Using the unnamed code and r2SCAN, we search for the biaxial strain in the (0001) plane at which Sc6AsN5 (P31m) reaches a mean nearest-neighbour distance of 2.1297 Å within 0.0005 Å. Calculations are available only at the following settings: -0.5, 0, +0.5 and +1 %.

The first run, at 0 %, gives 2.1327 Å. The value so far is too high. Because stretching a crystal usually moves its atoms apart, the next setting should lie on the side this indicates, so we try -0.5 %. It gives 2.1297 Å. That value lies close enough to the target of 2.1297 Å, and the search stops after two runs.